### Screening crystals that contain tantalum for a given effective hole mass

The aim was to find, among 9 crystals that contain tantalum, a crystal whose effective hole mass is 1.56 mₑ to within 0.20 mₑ. Each candidate was calculated separately using BLYP in SIESTA 5.4.2.

The band gap of each candidate is known from earlier calculations and is listed below.

```
candidate,structure,band gap (eV)
Ta2O5,Pbam,2.81
ScTaPd2Si2,R3m,0.66
TaNb3O10,Pm,2.37
TaAgO3,cubic perovskite,1.81
TaNbO5,Pmc2_1,2.50
ScTaPd2Pb2,R3m,0.42
KTaO3,R-3,4.40
LiTaO3,P4/mbm,2.25
YTaO4,P2/c,3.93
```

Among crystals that contain tantalum, a larger band gap has generally gone together with a larger effective hole mass in earlier results. The selection here is guided accordingly.

The first candidate is ScTaPd2Si2, with a calculated effective hole mass of 0.97 mₑ.

Since the result is below the target, I chose a crystal with a larger band gap, namely TaAgO3 (1.81 eV), which gave 1.67 mₑ.

The result agrees with 1.56 mₑ, which identifies this crystal as the one sought.